### A target shear modulus among crystals that contain nitrogen

We search 12 crystals that contain nitrogen for a shear modulus of 40.40 GPa, within 7.00 GPa, calculating one candidate after another with PET-OMat-S as implemented in UPET. For reference, the following table lists the formation energy of each candidate, taken from earlier calculations.

| candidate | formation energy (eV/atom) |
|---|---|
| ScAl2Ga3N6 (Cm) | -0.99 |
| Hf3Ti5N4 (Amm2) | -1.32 |
| Sc4InN5 (Immm) | -1.50 |
| CrFeCN (P3m1) | 0.03 |
| Ta3WN4 (P2/m) | -0.81 |
| AlGaInN3 (P2_1) | -0.64 |
| W5Mo3N8 (Cm) | -0.37 |
| TiCrWN3 (P3m1) | -0.71 |
| Ti4V2CN (P-3m1) | -0.59 |
| AlIn2PN2 (Pm) | -0.19 |
| Ti4MoN5 (P-6m2) | -1.32 |
| AlGaSbN (Pmm2) | -0.16 |

Among crystals that contain nitrogen, earlier results indicate that the formation energy and the shear modulus tend to move in opposite directions. This is used to guide the choice.

The search opens with TiCrWN3, and its shear modulus is 92.41 GPa. That is too high, so we turn to a crystal with a higher formation energy: W5Mo3N8, whose formation energy is -0.37 eV/atom. It gives 191.56 GPa. Contrary to expectation, W5Mo3N8 takes us further from the target. The formation energy is evidently not the whole story, and the search continues. Since the result is above the target, the next candidate should have a higher formation energy. We pick CrFeCN (0.03 eV/atom), which gives 28.42 GPa. From a linear estimate based on the last two results, the target lies at a formation energy of about 0.00 eV/atom. Among those left, AlGaSbN is nearest (-0.16 eV/atom) and gives 25.12 GPa. The outcome for AlGaSbN runs against the rule of thumb, so the formation energy cannot be all that matters. We proceed with the remaining candidates. Since the result is below the target, the next candidate should have a lower formation energy. We pick AlIn2PN2 (-0.19 eV/atom), which gives 42.05 GPa. This is the crystal we were looking for, so the search stops here.